The question was what biaxial strain in the (001) plane brings the Fermi velocity of MnAu2 (I4/mmm) to 7.412 ×10⁵ m/s, give or take 0.050 ×10⁵ m/s. I searched for the answer with AM05 in VASP 6.6.1. Of all the settings, only -3, -1.5, 0, +1.5 and +3 % are open to me for runs.

I started at 0 % and got 7.924 ×10⁵ m/s. Since the value was too high and one run says nothing about the direction, I checked +1.5 % too and found 7.639 ×10⁵ m/s. A straight line through the last two runs reaches the target at about +2.7 %. The nearest setting I could use was +3 %, and it gave 7.395 ×10⁵ m/s. With 7.395 ×10⁵ m/s at +3 %, the target of 7.412 ×10⁵ m/s is met. Altogether that was three runs.